### Search among crystals of space group Pmmm for a target formation energy

Target: a formation energy of -2.3384 eV/atom (within 0.1000 eV/atom) among 10 crystals of space group Pmmm. Candidates are calculated one at a time with SevenNet-0 using SevenNet. The following values of mean nearest-neighbour distance come from earlier calculations on the candidates.

\begin{tabular}{lr}
\hline
candidate & mean nearest-neighbour distance (Å) \\
\hline
FeCoNi2 & 2.453 \\
ZrHf2SnO8 & 2.094 \\
InCuAgIr & 2.765 \\
TaNbO4 & 2.024 \\
FeCoPd2 & 2.657 \\
FeCoPt2 & 2.648 \\
ZrGeO4 & 1.990 \\
SrZrRuPbO6 & 2.187 \\
GeSn3O8 & 2.019 \\
CdPb3S4 & 2.879 \\
\hline
\end{tabular}

The candidates are crystals of space group Pmmm. Earlier results for crystals of space group Pmmm indicate that a larger mean nearest-neighbour distance mostly comes with a higher formation energy, and this guides which candidate is tried.

Starting with FeCoNi2, the calculated formation energy is -0.0124 eV/atom. The next candidate, ZrGeO4, has a smaller mean nearest-neighbour distance of 1.990 Å and gives -2.3829 eV/atom. The search stops here, since this crystal meets the target. Total: two runs.